### GeSe (single layer): finding the right biaxial strain in its plane for a target effective hole mass

Here's the question. At what biaxial strain in its plane does the effective hole mass of GeSe (single layer) reach 0.37 mₑ, within 0.01 mₑ? We answer it with PBE calculations in GPAW. We can't pick any setting we like. We can run at 0, +0.75, +1.5 and +3 %, and only there.

Start with +1.5 %. It comes out at 0.27 mₑ. That's too low. One run doesn't tell us which way to go. So we try +0.75 % next. It gives 0.23 mₑ.

Put a straight line through those two points. The target sits at roughly +3.37 %. We run +3 %, the nearest setting, and get 0.37 mₑ. This one is within the tolerance. So we are finished. It took three runs.